The target is a density of states near the Fermi level of 0.74 states/eV per atom for Co4Ag5Sn3 (P3m1), with a tolerance of 0.02 states/eV per atom. The setting varied is share of Co replaced by Pd. Each run is a PBEsol calculation in VASP. No setting other than 0, 25, 50, 75 and 100 % is open for a run.

Starting at 100 % gives a value of 0.36 states/eV per atom. The first run sat at the edge of the available settings. It came out too low. Settings on only one side are left to try. The run with 75 % gives 0.57 states/eV per atom. A linear estimate from the last two runs puts the target near 55 %. The run is made at 50 %, the closest available setting. The result is 0.59 states/eV per atom. Not far enough yet. The next setting is 25 %, further in the same direction. It gives 0.74 states/eV per atom. The search ends here, after four runs. The result is within the tolerance.